**Matching a set transverse speed of sound among crystals of space group C2**

The task is to find, among 14 crystals of space group C2, one whose transverse speed of sound is 1.911 km/s within 0.100 km/s. Calculations use MACE-MPA-0 in MACE, one crystal at a time. The mean atomic mass of each candidate is already known:

```
candidate	mean atomic mass (u)
Si2CO6	18.24
FeNi2Pd2Pt	96.86
Ti5NbC2N2	38.43
SrCaAg4O4	62.32
ZrTiGe4O12	34.53
Mg2ZnCdO4	36.30
Si3Ge5Sn2C10	40.25
Fe6CoNiB8	33.70
ZrTa2Si4Ge2	78.97
Al8Cu3Ru	42.30
Hf3Si3N8	52.27
SiGe7Sn2C10	44.70
Mg2ZnCdW4O16	50.74
Zn2HgO3	63.22
```

The choice is guided by earlier results for crystals of space group C2: where the mean atomic mass is higher, the transverse speed of sound is mostly lower.

The search starts with Si2CO6, which gives 4.919 km/s.

That is too high, so a crystal with a higher mean atomic mass is next: Zn2HgO3, at 63.22 u. It gives 1.954 km/s.

The match to 1.911 km/s identifies this crystal as the one sought. Two runs were made in all.